## Crystals of space group I-4m2: a search by Young's modulus

Here we have 12 crystals of space group I-4m2, and we look for one with a Young's modulus of 70.89 GPa, within 2.00 GPa. The Young's modulus is calculated for one candidate at a time with PET-OMat-S in UPET. From earlier calculations we already know the mean nearest-neighbour distance of each candidate. Here they are:

```
candidate    mean nearest-neighbour distance (Å)
ZrSi2C3                                     1.96
CdNi4HgO8                                   1.99
Ga2InBi3                                    2.84
Ga2InSb3                                    2.73
CoNi2Si3Ge3                                 2.39
Ga2InP3                                     2.43
In2AgAsSe2                                  2.67
Al2CuAsTe2                                  2.54
Ga2InAs3                                    2.53
SrAlGa3                                     2.77
Ge2Sn3C                                     2.49
SrZnPdGe2                                   2.73
```

For crystals of space group I-4m2, a larger mean nearest-neighbour distance mostly goes with a lower Young's modulus, as earlier results show. That helps us decide which candidate to try.

1. Our first candidate, CdNi4HgO8, gives 106.13 GPa.
2. Since the result is too high, the next candidate should have a larger mean nearest-neighbour distance. We take CoNi2Si3Ge3 (2.39 Å) and get 97.87 GPa.
3. Too high. So we look for a larger mean nearest-neighbour distance and choose In2AgAsSe2, at 2.67 Å. Its result is 46.05 GPa.
4. A straight line through the last two results puts the target at a mean nearest-neighbour distance of about 2.54 Å. Of the crystals left, Al2CuAsTe2 comes nearest, with 2.54 Å, and it gives 72.05 GPa.

This crystal matches the target of 70.89 GPa, so we are done after four runs.